Screening bismuth-doped crystals for a target change in volume per atom

The search covers 12 bismuth-doped crystals and looks for a change in volume per atom of 1.66 %, allowing 0.10 %. Candidates are calculated singly with PBEsol, using VASP.

Each candidate's distance to the site's neighbours has been calculated before, and the table below summarizes these results.

| candidate | crystal structure | defect | mean distance to neighbours (Å) |
|---|---|---|---|
| SnSb2Te2Se2 | R-3m | Bi-doped, cell of 28 atoms | 2.955 |
| SnPbTe2 | R-3m | Bi-doped, cell of 28 atoms | 3.148 |
| Cs3Sb2Cl9 | P321 | Bi-doped, cell of 28 atoms | 2.696 |
| Si5Sn | P3m1 | Bi-doped, cell of 24 atoms | 2.642 |
| Hf3N4 | Fd-3m | Bi-doped, cell of 28 atoms | 2.201 |
| GeSn3O8 | Pmmm | Bi-doped, cell of 24 atoms | 2.170 |
| CdSnP2 | I-42d | Bi-doped, cell of 32 atoms | 2.680 |
| Ge3Sn3N8 | Imm2 | Bi-doped, cell of 28 atoms | 2.218 |
| Ta2NbN3 | P-6 | Bi-doped, cell of 36 atoms | 2.274 |
| Cd2Hg4Te3S3 | P3m1 | Bi-doped, cell of 36 atoms | 2.811 |
| BaSrZrTiO6 | F-43m | Bi-doped, cell of 40 atoms | 2.171 |
| Si3Ge5 | P-43m | Bi-doped, cell of 32 atoms | 2.707 |

Earlier results for bismuth-doped crystals indicate that a larger distance to the site's neighbours mostly goes with a smaller change in volume per atom, and the workflow uses this to choose among the candidates.

The first candidate is Bi-doped GeSn3O8, whose change in volume per atom comes out as 3.49 %. This is too high, so the next candidate should have a larger distance to the site's neighbours. The choice is Bi-doped Si5Sn, whose distance to the site's neighbours is 2.642 Å, and it gives 0.40 %. The result falls short of the target, so the search moves to Bi-doped Ta2NbN3, whose distance to the site's neighbours of 2.274 Å is smaller. It gives 1.73 %. With this value the crystal meets the requirement, and no further candidates need to be calculated.